Picking out one of the crystals that contain niobium by its transverse speed of sound

The goal is a transverse speed of sound of 3.0 km/s, with a tolerance of 0.1 km/s, among 12 crystals that contain niobium. We work through them one by one with PET-OMAD-S calculations in UPET. We start with the mean atomic mass, which is known for all of them.

```json
[
  {"candidate": "Ta2NbV2C5 (Imm2)", "mean atomic mass (u)": 62},
  {"candidate": "TiTaNb2 (Heusler)", "mean atomic mass (u)": 104},
  {"candidate": "NbAlRu2 (Heusler)", "mean atomic mass (u)": 81},
  {"candidate": "Nb2WMoAs4 (Pmm2)", "mean atomic mass (u)": 96},
  {"candidate": "Hf4NbC3N2 (Imm2)", "mean atomic mass (u)": 87},
  {"candidate": "TaNb2W3C5 (Cm)", "mean atomic mass (u)": 89},
  {"candidate": "NbIr6Mo (P-6m2)", "mean atomic mass (u)": 168},
  {"candidate": "NbCu3Se4 (I-42m)", "mean atomic mass (u)": 75},
  {"candidate": "TaNbN2 (P-6)", "mean atomic mass (u)": 75},
  {"candidate": "Hf3NbN4 (R-3m)", "mean atomic mass (u)": 86},
  {"candidate": "LiNbS2 (P6_3/mmc)", "mean atomic mass (u)": 41},
  {"candidate": "KNbO2 (P6_3/mmc)", "mean atomic mass (u)": 41}
]
```

Earlier results for crystals that contain niobium show that those with a higher mean atomic mass mostly have a lower transverse speed of sound. That gives us a way to choose the next candidate.

Let's begin with LiNbS2. Its transverse speed of sound is 3.5 km/s.

The value is above the target, so we move to Ta2NbV2C5, with its higher mean atomic mass of 62 u. It gives 3.9 km/s.

Against what the rule of thumb suggests, Ta2NbV2C5 takes us further from the target, which shows the mean atomic mass isn't the whole story. Since that's too high, we look for a higher mean atomic mass. For Nb2WMoAs4 the mean atomic mass is 96 u, and the result is 3.1 km/s.

This is close enough to the target of 3.0 km/s, so the search can stop with this crystal.